### Determination of the strain along [100] under uniaxial stress that yields a prescribed volume per atom in Hf5Te2Se2S6 (Cm)

The aim is a volume per atom of 24.130 Å³ for Hf5Te2Se2S6 (Cm), with a tolerance of 0.010 Å³. The required strain along [100] under uniaxial stress is located by a series of PBE+D3(BJ) calculations in VASP. The settings considered here are restricted to -1, 0, +1 and +2 %.

The search is begun at 0 %, where 23.973 Å³ is found.

It is known that stretching a crystal usually gives it more volume. With the current value too low, the calculation was therefore repeated at +2 %, which yielded 24.132 Å³.

The result is therefore sufficiently close to the target of 24.130 Å³, and no further runs were needed.